Out of 11 crystals that contain tungsten, we look for one with a volume per atom of 16.57 Å³, within 0.30 Å³, and compute the volume per atom one candidate at a time with PBEsol in VASP 6.6.1.

Here is the mean atomic mass for all the candidates, known before we begin:

```
candidate          mean atomic mass (u)
WMo7N8 (P-6m2)                     60.5
NbPt4W6Mo (Pm)                    172.7
LuW6Sn6 (P6/mmm)                  153.1
V3WSi2 (Fmm2)                      65.5
CoNi3W8 (Pm-3m)                   142.1
V3W (Fm-3m)                        84.2
W5S8 (C2/m)                        90.4
NbAlW (P-6m2)                     101.2
BaCoWSnO6 (F-43m)                  59.5
ZnCdW2O8 (P2)                      56.1
Cr3W2N5 (P-6m2)                    59.4
```

If we look at earlier results for crystals that contain tungsten, a higher mean atomic mass mostly comes with a larger volume per atom. We choose the next candidate with that in mind.

Our first calculation, for ZnCdW2O8, gives a volume per atom of 11.79 Å³.

Too low. We move to a higher mean atomic mass and take NbAlW, whose mean atomic mass is 101.2 u. It gives 16.43 Å³.

This crystal fits 16.57 Å³, and the search ends here after two runs.